We searched 12 crystals of space group P-43m for one with a bulk modulus of 41 GPa, within 4 GPa. Each candidate was calculated in turn with PET-OMAD-S in UPET 0.3.1. Earlier calculations provide the mean nearest-neighbour distance for all candidates. The table lists them.

| candidate | mean nearest-neighbour distance (Å) |
|---|---|
| Ga4As3N | 2.20 |
| Zn3GaN4 | 1.94 |
| In4As3N | 2.39 |
| Al4As3N | 2.16 |
| Mg4Ag4Sb3As | 2.75 |
| MgCd3Te4 | 2.80 |
| Hg4TeS3 | 2.59 |
| ZnBe3Se4 | 2.26 |
| HfW3C4 | 2.03 |
| Lu3YNi4Sb4 | 2.69 |
| Zn3BeTe4 | 2.52 |
| K7NaSe4 | 3.23 |

We guided the choice by a trend seen in earlier results for crystals of space group P-43m. Those with a larger mean nearest-neighbour distance mostly show a lower bulk modulus.

We began with K7NaSe4, which gives 18 GPa. To raise the result, we chose MgCd3Te4, whose mean nearest-neighbour distance is smaller (2.80 Å). This gives 38 GPa. This is the crystal that was sought.